The biaxial strain in the (100) plane at which Ti3NbSi4 (Pmmm) reaches a given density

This part of the data set asks at which biaxial strain in the (100) plane the density of Ti3NbSi4 (Pmmm) reaches 5.00 g/cm³, within 0.01 g/cm³. The answer comes from calculations with LDA in SIESTA 5.4.2. Calculations exist at -1.5, -0.75, 0, +0.75 and +1.5 %. Settings in between were not run.

The search starts at 0 %, where the result is 5.09 g/cm³. Because stretching a crystal usually lowers its density, a value that is too high tells us which side to search next. The next setting is +1.5 %, with a result of 5.01 g/cm³. This meets the target of 5.00 g/cm³ within the tolerance. The search took two runs in total.